### Finding a target elastic constant C13 among crystals of space group P-31m that contain oxygen

Among 8 crystals of space group P-31m that contain oxygen, one with an elastic constant C13 of 66 GPa (tolerance 4 GPa) is wanted. Candidates are calculated singly with PBEsol in the unnamed plane-wave code.

Previous calculations provide the formation energy of every candidate, as listed below.

```
candidate  formation energy (eV/atom)
Ti6NO2                        −1.7760
CaRu2O6                       −1.5012
Mn2ZnO6                       −1.4476
Y6O                           −0.8336
ZrGe2O6                       −2.3127
CaCo2O6                       −1.3549
Sc6O                          −0.8750
CaIr2O6                       −1.3129
```

In earlier results for crystals of space group P-31m that contain oxygen, the elastic constant C13 is mostly lower where the formation energy is higher. The search relies on this within these crystals. The search begins with ZrGe2O6, whose elastic constant C13 is 152 GPa. Since the value is too high, we choose CaIr2O6, whose formation energy is higher at −1.3129 eV/atom. The result is 67 GPa. This crystal matches the target of 66 GPa, and the search ends after two runs.